**Screening gallium-doped crystals that contain germanium for a chosen maximum gap near the Fermi level**

We have 8 gallium-doped crystals that contain germanium, and we want the one whose maximum gap near the Fermi level comes to 0.50 eV, give or take 0.08 eV. Each candidate gets its own r2SCAN calculation in VASP. Each candidate's change in volume per atom is already known from earlier calculations, and the table collects them:

| candidate | crystal structure | defect | change in volume (%) |
|---|---|---|---|
| GeO2 | P4_2/mnm | Ga-doped, cell of 24 atoms | 1.3 |
| GeC | P3m1 | Ga-doped, cell of 30 atoms | 0.3 |
| SiGeO4 | Cmmm | Ga-doped, cell of 24 atoms | 1.2 |
| TiSi2GeO8 | Pm | Ga-doped, cell of 48 atoms | 0.6 |
| Si3Ge | P3m1 | Ga-doped, cell of 36 atoms | 0.0 |
| GeSiC2 | P-4m2 | Ga-doped, cell of 32 atoms | 0.3 |
| GeSn3O8 | Cmmm | Ga-doped, cell of 24 atoms | -1.7 |
| Si4GeSnC4 | I-4 | Ga-doped, cell of 40 atoms | 0.2 |

Among gallium-doped crystals that contain germanium, earlier results show that a larger change in volume per atom mostly comes with a larger maximum gap near the Fermi level. This guides which candidate we try next.

We begin with Ga-doped GeO2. The calculation gives 2.57 eV.

Too high. Ga-doped Si3Ge, whose change in volume per atom is 0.0 %, is smaller in change in volume per atom and gives 0.34 eV.

From the last two results, a straight line says we need a change in volume per atom of roughly 0.1 %. Among the remaining crystals, Ga-doped Si4GeSnC4 is nearest with 0.2 %. Its result is 0.90 eV.

Here is where the search stops. The rule that guided us, together with everything computed so far, puts the change in volume per atom we need somewhere between 0.0 % and 0.2 %, and none of the remaining candidates lies in that range. The nearest result came from Ga-doped Si3Ge, with 0.34 eV, compared with the target of 0.50 eV.